# Finding the biaxial strain in the (11-20) plane that gives Ti2Ta3V2C7 (R-3m) a chosen in-plane stress

We want the biaxial strain in the (11-20) plane that brings the in-plane stress of Ti2Ta3V2C7 (R-3m) to 3.898 GPa, to within 0.700 GPa. Calculations with PET-MAD-S 1.6 in UPET are used to find it. Only the settings -1.5, -0.75, +0.75 and +1.5 % can be used for runs.

The search begins with a run at -0.75 %, which gives -3.672 GPa. The next run uses +1.5 %. It was chosen because the value so far is too low and because more stretching needs more tensile stress. The result is 6.842 GPa. The linear estimate from the last two runs is about +0.87 %, so the next run is at +0.75 %, the nearest available setting. It gives 3.497 GPa. The result is within the tolerance, which ends the search.